Which of 11 crystals that contain nitrogen has a minimum direct gap of 5.24 eV, within 0.10 eV? We calculate the minimum direct gap for one candidate at a time with DD-RSH-CAM in VASP 6.6.1. All calculations start from structures that had already been relaxed with PBEsol. Below we list the mean atomic mass, which is already available for all candidates.

\begin{tabular}{lrr}
\hline
candidate & structure & mean atomic mass (u) \\
\hline
ZrSi5N8 & I-4 & 25 \\
Si5SnN8 & I-4 & 27 \\
CaTiN2 & I-42d & 29 \\
YScIn2N4 & R3m & 52 \\
MgTiN2 & I-42d & 25 \\
TiCdN2 & I-42d & 47 \\
TiZnN2 & I-42d & 35 \\
Si5GeN8 & I-4 & 23 \\
HfSi5N8 & I-4 & 31 \\
ScAlIn2N4 & R3m & 45 \\
ScGaIn2N4 & R3m & 50 \\
\hline
\end{tabular}

Earlier work on crystals that contain nitrogen suggests a helpful rule for them: where the mean atomic mass is higher, the minimum direct gap is mostly smaller. This guides the choice.

1. First up is ScAlIn2N4, which gives 2.89 eV.
2. Since the result is below the target, the next candidate should have a lower mean atomic mass. We pick ZrSi5N8 (25 u), which gives 5.22 eV.

So this crystal is the one sought, found in two runs.